We look for the biaxial strain in the (0001) plane that brings the strain normal to the plane of CaZnO2 (P3m1) to -0.7 % within 0.1 %, using PET-OMat-S in UPET. Only -2, -1, +1 and +2 % are available as settings for the runs.

At +2 %, the first calculation yields -1.3 %.

The current result is too low. We use the fact that a crystal that is stretched in a plane usually gets thinner across it and choose +1 % as the next setting. This run gives -0.7 %.

With this run the target -0.7 % is met within the tolerance. The search is complete after two runs.